**Search over pressure for the target entropy at 298 K of Re (hcp)**

Runs with PBEsol in Quantum ESPRESSO 7.5 determine at which pressure the entropy at 298 K of Re (hcp) equals 36.01 J/(K·mol of atoms), within 0.05 J/(K·mol of atoms). For this question, the workflow performs runs at 0, 2, 4 and 8 GPa and at no intermediate setting.

A first run at 0 GPa returns 36.27 J/(K·mol of atoms). Because the first run already sits at an extreme setting and its value is too high, the search can only move in one direction. The next run takes 4 GPa and yields 35.70 J/(K·mol of atoms).

A straight line through the last two runs reaches the target at about 1.8 GPa. The nearest available setting is 2 GPa, which gives 35.98 J/(K·mol of atoms). With the result inside the tolerance around the target of 36.01 J/(K·mol of atoms), the search finishes after three runs.